The thickness of a film with (10-10) faces is sought at which MoN (P6_3/mmc) has a mean nearest-neighbour distance of 2.098 Å, with a tolerance of 0.002 Å. Calculations with PET-OMAD-S in UPET decide the question. Runs can be performed at 4.9, 7.4, 9.8 and 12.3 Å, and at no other setting.

The first run, at 12.3 Å, gives 2.117 Å. With 9.8 Å, the next run gives 2.110 Å. This setting was chosen because the first run, made at the outermost available setting, gave a value above the target, which leaves settings on one side only. Right direction, insufficient step. Next run at 7.4 Å: 2.099 Å. The result lies within the tolerance, so the search ends here.